The task is to determine the pressure at which the minimum direct gap of CaCN2 (R-3m) reaches 4.0 eV, within 0.1 eV. This is addressed by calculations with revPBE in GPAW. The calculations were performed on structures that had been relaxed beforehand with r2SCAN. Calculations are available only at the following settings: 0, 5, 10 and 20 GPa.

A first calculation at 0 GPa yields 4.5 eV. With the first run at the limit of the range giving too high a value, the remaining settings all lie on one side of it. Of these, 5 GPa is taken next. The result is 4.4 eV. Drawing a straight line through the two most recent results gives an estimate of about 25.0 GPa. At 20 GPa, the nearest setting available, the value is 4.0 eV. This is within the tolerance of the target, and the search ends.